**The search for a given effective electron mass among crystals that contain lithium**

The aim is to identify which of 8 crystals that contain lithium has an effective electron mass of 0.538 mₑ, to within 0.010 mₑ. The effective electron mass is calculated with MS2 in GPAW 26.7.0, one candidate at a time. The crystal structures used in these calculations had previously been relaxed with PBEsol. The band gap of each candidate is known from earlier calculations and is listed in the following table.

```
candidate	band gap (eV)
LiScS2 (R-3m)	1.901
KLi2CuO2 (I4mm)	2.943
Li3Bi (Fm-3m)	0.363
LiAsSe2 (Cm)	0.482
Li2TaNbO6 (Fm-3m)	2.254
Li2ClF (P4/mmm)	7.110
LiAlF4 (Cmmm)	8.101
Li2HgGeO4 (C222_1)	1.745
```

Among crystals that contain lithium, a larger band gap has generally been found to accompany a larger effective electron mass in earlier results. The selection of candidates is guided accordingly. The calculation for LiAsSe2, taken first, gives 0.089 mₑ. The result is below the target, which points to a crystal with a larger band gap. For Li2ClF, with a band gap of 7.110 eV, the value obtained is 0.537 mₑ. This crystal is therefore the one that was sought, and the search ends after two runs.